What thickness of a film with (10-10) faces gives NbMo2 (P-3m1) a density of states near the Fermi level of 0.763 states/eV per atom, within 0.020 states/eV per atom? r2SCAN calculations in VASP 6.6.1 provide the answer. Calculations are available only at 3.9, 7.7, 11.6 and 15.5 Å.

A first run at 11.6 Å yields 0.704 states/eV per atom. The result lies below the target, and one run cannot tell which way to move. Trying 15.5 Å gives 0.672 states/eV per atom. Since the last step went the wrong way, 7.7 Å, on the other side, comes next and gives 0.776 states/eV per atom. That is close enough to 0.763 states/eV per atom. The search needed three runs in all.

The following table gives every run in the sequence in which it was carried out.

| thickness (Å) | DOS within 0.2 eV of the Fermi level (states/eV per atom) |
|---|---|
| 11.6 | 0.704 |
| 15.5 | 0.672 |
| 7.7 | 0.776 |